# Tuning the minimum optical phonon frequency of SrTiN2 (P4/nmm) by pressure

The task is to find the pressure for which the minimum optical phonon frequency of SrTiN2 (P4/nmm) equals 117 cm⁻¹, allowing 1 cm⁻¹. Runs are done with PBEsol in Quantum ESPRESSO 7.5. Only 0, 5, 10 and 15 GPa can be run, and nothing else is available.

First run at 0 GPa: 112 cm⁻¹. A value below the target at the end of the range leaves only one direction open. The run with 10 GPa comes next and gives 120 cm⁻¹. A straight line through the last two runs reaches the target at about 6.2 GPa. Nearest available setting is 5 GPa, which gives 117 cm⁻¹. That meets the target of 117 cm⁻¹ within tolerance. No further runs needed.